The thickness of a hydrogen-capped film with (10-10) faces at which the minimum direct gap of SiC (wurtzite) reaches 4.000 eV, within 0.030 eV, is determined from calculations with HSE06@PBE in GPAW. Prior to these calculations, all structures had been relaxed with r2SCAN. Runs are possible at 5.3, 8, 10.7 and 13.3 Å only, and no other settings were considered.

The initial run is performed at 5.3 Å and gives 4.611 eV.

With the first run placed at the extreme setting and its value too high, all remaining candidates lay on one side. Of these, 10.7 Å was calculated next and yielded 4.079 eV.

Since the last step was in the right direction but insufficient, the setting is moved on to 13.3 Å, giving 3.990 eV.

This result meets the target within the tolerance. The search was accordingly concluded, three runs having been made in all.